How to screen zirconium vacancies for a target defect formation energy

Here we look for a crystal with a defect formation energy of 5.46 eV, within 0.60 eV, among 14 zirconium vacancies. One candidate at a time is calculated with PBE using VASP. From earlier calculations we already know the outward shift of the neighbours of each candidate. The table lists them.

| candidate | crystal structure | defect | mean outward shift of neighbours (Å) |
|---|---|---|---|
| Zr3Ti2C5 | C2/m | Zr vacancy (site 1 of 2), cell of 29 atoms | 0.08 |
| ZrHfTiN3 | P3m1 | Zr vacancy, cell of 23 atoms | 0.06 |
| ZrN | I4/mmm | Zr vacancy, −3% biaxial strain in the (001) plane, cell of 31 atoms | 0.04 |
| ZrAs | rock salt | Zr vacancy, cell of 31 atoms | −0.10 |
| Sr2ZrSnO6 | I4/m | Zr vacancy, cell of 39 atoms | 0.12 |
| ZrAlB4 | Pmmm | Zr vacancy, cell of 23 atoms | −0.02 |
| Zr6Ga2Pt | P-62m | Zr vacancy (14-fold site), cell of 26 atoms | −0.20 |
| ZrSi | Cmcm | Zr vacancy, cell of 23 atoms | −0.05 |
| Zr4HfC2N3 | R-3m | Zr vacancy (site 2 of 2), cell of 29 atoms | 0.12 |
| ZrW2 | I4_1/amd | Zr vacancy, −2.4% biaxial strain in the (001) plane, cell of 23 atoms | −0.01 |
| Zr4MoC5 | R-3m | Zr vacancy (site 1 of 2), cell of 29 atoms | 0.08 |
| Zr3CN | R3c | Zr vacancy, cell of 29 atoms | 0.16 |
| Zr5Bi3As | P6_3/mcm | Zr vacancy (8-fold site), cell of 35 atoms | −0.09 |
| Ba2ZrSnO6 | Fm-3m | Zr vacancy, cell of 39 atoms | 0.10 |

Here a trend helps: among zirconium vacancies, a larger outward shift of the neighbours mostly goes with a higher defect formation energy, according to earlier results. This guides which candidate to try next. We begin with the Zr vacancy in ZrAs. Its calculated defect formation energy is 1.56 eV. This is too low, so a crystal with a larger outward shift of the neighbours is taken next: the Zr vacancy in ZrAlB4, with −0.02 Å. It gives 3.42 eV. That falls short, so the next candidate is the Zr vacancy in ZrW2, with a larger outward shift of the neighbours of −0.01 Å. Its result is 5.64 eV. This crystal matches the target, which ends the search after three runs.